Screening crystals that contain silver for a given bulk modulus

The search covers 12 crystals that contain silver, with the goal of a bulk modulus of 21 GPa to within 4 GPa. Candidates are calculated one by one with PET-OMat-S as implemented in UPET.

Values of the formation energy for the candidates are known from earlier calculations and are collected below.

| candidate | structure | formation energy (eV/atom) |
|---|---|---|
| CoCuAg2 | Pmm2 | 0.32 |
| AgHgSCl | Pmma | -0.42 |
| InCuAg4Sn2 | Pm | 0.02 |
| NiCu4Ag3 | Pmm2 | 0.12 |
| Ag3AuCl4 | I4/mmm | -0.41 |
| TiAlAg2 | P4/mmm | -0.04 |
| YAg2B2C | I4/mmm | -0.06 |
| Al3CoNiAg | P3m1 | -0.35 |
| CoCuAg | Imm2 | 0.34 |
| GaInAg2Te4 | Ama2 | -0.25 |
| CoAg2Sn | P4/nmm | 0.09 |
| LiMgAgTe2 | C2/m | -0.38 |

Earlier results for crystals that contain silver show that those with a higher formation energy mostly have a higher bulk modulus. This guides the choice of candidates.

The calculation for CoAg2Sn, the first candidate, gives 93 GPa. The result lies above the target, so the search turns to LiMgAgTe2, whose formation energy of -0.38 eV/atom is lower. Its calculated value is 29 GPa. Because the last result is too high, the search moves to a crystal with a lower formation energy, namely AgHgSCl (-0.42 eV/atom). The result is 24 GPa. The search is complete: AgHgSCl gives 24 GPa, close enough to 21 GPa, after three runs.